**A crystal with a chosen density from among crystals of three elements**

The question here is which of 10 crystals of three elements has a density of 15.348 g/cm³, within 0.500 g/cm³. The density is calculated with PBE in VASP, for one candidate at a time.

Each candidate's mean atomic mass is known beforehand, as the following table shows.

```
candidate,mean atomic mass (u)
TiNbO4 (Cmmm),34.1
Cd3TeC (Pmmm),95.4
TiIrO4 (Pmmm),50.7
Cd2SbCl (R-3m),95.5
Mg3Zn3As4 (P-42m),56.9
AlIn5P6 (Pm),65.6
AgAu4Pd (P-6m2),167.0
V2FePd (P4/mmm),66.0
Ta2RuW (P4/mmm),161.7
CsLiCl2 (P4/nmm),52.7
```

In earlier results for crystals of three elements, the mean atomic mass and the density have mostly risen together, so that a higher mean atomic mass points to a higher density. This serves as a guide for the search.

The search starts with AlIn5P6, and the result is 4.286 g/cm³. Being too low, this points towards a higher mean atomic mass. The candidate AgAu4Pd, with a mean atomic mass of 167.0 u, gives 15.610 g/cm³. With this value inside the tolerance, the crystal in question has been found.